One of 13 crystals of two elements with a minimum direct gap of 1.52 eV, within a tolerance of 0.20 eV, is sought. The candidates are calculated in turn with SCAN, using GPAW 26.7.0. The structures used here had previously been relaxed with PBE.

The table below lists the known mean atomic mass of each candidate.

| candidate | mean atomic mass (u) |
|---|---|
| SiO2 (I4_1/amd) | 20.03 |
| GaAs (zinc blende) | 72.32 |
| MgO (rock salt) | 20.15 |
| InP (R-3m) | 72.90 |
| Si3Ge (R3m) | 39.22 |
| ZnSe (wurtzite) | 72.18 |
| SiGe (P-3m1) | 50.36 |
| AlN (P6_3/mmc) | 20.49 |
| WO3 (P4/nmm) | 57.96 |
| SiO2 (rutile) | 20.03 |
| GaN (wurtzite) | 41.87 |
| HfO2 (P4_2/nmc) | 70.16 |
| GeO2 (Fd-3m) | 34.88 |

Earlier results for crystals of two elements show that those with a higher mean atomic mass mostly have a smaller minimum direct gap. This is used to guide the choice of candidates.

The calculation is first performed for HfO2, yielding a minimum direct gap of 5.19 eV. This result is too high, so a crystal with a higher mean atomic mass is taken next: InP, with a mean atomic mass of 72.90 u. It gives 0.71 eV. The value is too low. The next candidate is therefore ZnSe, whose mean atomic mass is lower, at 72.18 u, and for which 1.68 eV is obtained. Since this value lies within the tolerance, the crystal is identified as the one that was sought, three runs having been made in all.